Which of the films with (311) faces has the wanted work function

Question: which of 10 films with (311) faces has a work function of 4.638 eV, within 0.090 eV? We calculate the work function with PBEsol in Quantum ESPRESSO 7.5, one candidate at a time. For every candidate, the mean nearest-neighbour distance is available from earlier calculations. They are listed below.

| candidate | crystal structure | film | mean nearest-neighbour distance (Å) |
|---|---|---|---|
| Al2Pt(311) | antifluorite | 10.7 Å | 2.4882 |
| SrB6(311) | Pm-3m | 3.8 Å | 1.8018 |
| Co2Pd7(311) | – | 10 Å, Co at the surface | 2.5651 |
| Sr9Pb2(311) | – | 8 Å, Pb at the surface | 3.4602 |
| Cu2Pd7(311) | – | 10 Å, Cu at the surface | 2.6083 |
| Sr(311) | – | 8 Å, Sr at the surface | 3.9603 |
| Cu(311) | fcc | 9.7 Å | 2.4665 |
| Ti2Al7(311) | – | 11 Å, Ti at the surface | 2.7088 |
| Pd(311) | – | 10 Å, Pd at the surface | 2.6867 |
| Al7Ag2(311) | – | 11 Å, Ag at the surface | 2.7121 |

The choice is guided by earlier results for films with (311) faces, in which a larger mean nearest-neighbour distance mostly meant a smaller work function.

1. The first crystal calculated is Sr(311). Result: 2.530 eV.
2. Too low. So next a crystal with a smaller mean nearest-neighbour distance: Co2Pd7(311), whose mean nearest-neighbour distance is 2.5651 Å. It gives 4.627 eV.

That matches the target of 4.638 eV, so this crystal is the one, found after two runs.